For BSb (zinc blende), the volume per atom should come to 18.84 Å³, within 0.60 Å³. Calculations with MACE-MPA-0 in MACE determine the share of B replaced by Al needed. Calculations are available only at the following settings: 0, 25, 50, 75 and 100 %.

The first run, at 100 %, gives 29.91 Å³. Starting at an extreme setting gave a value above the target. The remaining candidates therefore all lie on one side, and 50 % is tried next. The result is 23.76 Å³. From the last two runs, a linear estimate gives about 10 %. The closest available setting, 0 %, yields 18.62 Å³. The result is close enough to the target of 18.84 Å³, and the search stops here.